We want the number of layers that brings the density of states near the Fermi level of TaTe2 (P6_3/mmc) to 0.885 states/eV per atom. A deviation of up to 0.010 states/eV per atom is accepted. The runs use PBE+D3(BJ), in GPAW 26.7.0. Only a fixed set of settings is allowed: 1, 2, 3 and 5 layers.

A first calculation at 3 layers gives 0.828 states/eV per atom. This falls short of the target. One result alone does not show the direction, so the next run is at 1 layer. It returns 1.009 states/eV per atom. The runs at 1 layer and 3 layers lie on either side of the target. A run at 2 layers, in between, gives 0.889 states/eV per atom. This is within the tolerance, so the search ends.